The biaxial strain in the (001) plane at which WO3 (ReO3 type) reaches a target mean nearest-neighbour distance

The mean nearest-neighbour distance of WO3 (ReO3 type) is to be brought to 1.911 Å, within 0.001 Å, by adjusting the biaxial strain in the (001) plane. Each setting is calculated with PBEsol using VASP. Calculations are available only at the following settings: 0, +0.8, +1.6 and +2.4 %.

The first run, at 0 %, gives 1.904 Å. It is known that stretching a crystal usually moves its atoms apart. With the current value too low, the next run therefore uses +1.6 % and returns 1.917 Å. A linear estimate based on the last two runs gives about +0.86 %. Taking the nearest available setting, +0.8 %, the result is 1.911 Å. That is close enough to 1.911 Å, and no further runs are made. In total three runs were needed.